To find which of 8 crystals of space group I4_1/a reached a band gap of 3.5 eV, within 0.1 eV, candidates were calculated singly with LDA in Quantum ESPRESSO. The atomic positions and cells came from an earlier relaxation with PBEsol. The known mean atomic mass of the candidates is shown in the following table.

```
candidate  mean atomic mass (u)
ZrGeO4                     38.0
KTcO4                      33.3
CaMoO4                     33.3
RbTcO4                     41.1
ZrSiO4                     30.6
AuReO4                     74.5
AgReO4                     59.7
ZrHfO4                     55.6
```

For crystals of space group I4_1/a, earlier results suggested that a higher mean atomic mass usually meant a smaller band gap, so the search followed that lead.

AgReO4 was calculated first. Its band gap came to 1.8 eV. That was too low, so the next candidate had a lower mean atomic mass: ZrGeO4, with 38.0 u. It gave 3.9 eV. A straight line through the last two results put the target at a mean atomic mass of about 42.1 u. Of the remaining candidates, RbTcO4 came nearest, with 41.1 u, and it gave 3.5 eV. This crystal met the target, and the search ended there.